**GeS (single layer): band gap against biaxial strain in its plane**

Which biaxial strain in its plane gives GeS (single layer) a band gap of 1.42 eV, within 0.04 eV? This is found by calculation, with PBEsol in Quantum ESPRESSO. The structures had been relaxed beforehand with PBE. The choice is restricted to -3, -1.5, 0, +1.5 and +3 %.

First run at 0 %: the result is 1.62 eV. Too high. The direction is not yet known, so a second run is made at -3 %. It gives 1.14 eV. Drawing a straight line through the last two results puts the target near -1.3 %. At -1.5 %, the nearest available, the value is 1.40 eV. This lies close enough to the target of 1.42 eV, and the search stops after three runs.